Finding the pressure that gives ZrHf4Se8S2 (P-3m1) the wanted density

For ZrHf4Se8S2 (P-3m1), we look for the pressure at which the density comes to 7.259 g/cm³, allowing 0.040 g/cm³ either way. We use PBE+D3(BJ) in VASP 6.6.1 for each calculation. The available settings are 0, 1.5, 3, 4.5 and 6 GPa, and runs can only be done at these values.

The first run, at 0 GPa, gives 7.013 g/cm³. Our result is too low, so we need to move the setting. We know that pressure raises the density. That points us to 1.5 GPa, which gives 7.285 g/cm³.

This result is within the tolerance, and we are done after two runs. Interpolating between the runs, the value would be exactly 7.259 g/cm³ at about 1.36 GPa.